Among 10 crystals that contain magnesium, the task is to identify a crystal whose shear modulus equals 29 GPa within 2 GPa. Each candidate in turn is calculated with PET-OMat-S in UPET. The following table collects the volume per atom of every candidate, taken from earlier calculations.

| candidate | volume per atom (Å³) |
|---|---|
| Na3YMgSe4 (P-43m) | 29.369 |
| Mg3CdTe3Se (P4/mmm) | 26.018 |
| Mg5SeS4 (C2/m) | 18.446 |
| Mg4OsN4 (P-43m) | 12.734 |
| Rb2Mg2BiSb (P4mm) | 36.019 |
| LaMgTl (P-62m) | 28.892 |
| MgTe (R3m) | 34.525 |
| Mg4SiGe3 (Amm2) | 19.498 |
| Y2MgNiAu (Cmmm) | 22.086 |
| MgZn3Si2Ge2N8 (P1) | 11.213 |

For crystals that contain magnesium, it is known from earlier results that the volume per atom and the shear modulus mostly move in opposite directions: those with a larger volume per atom tend to have a lower shear modulus. This served as a guide in choosing.

Starting with Rb2Mg2BiSb, the calculated shear modulus is 12 GPa. With the result too low, LaMgTl is chosen next for its smaller volume per atom of 28.892 Å³. It gives 29 GPa. This value meets the target within the tolerance, so this crystal is the one being looked for.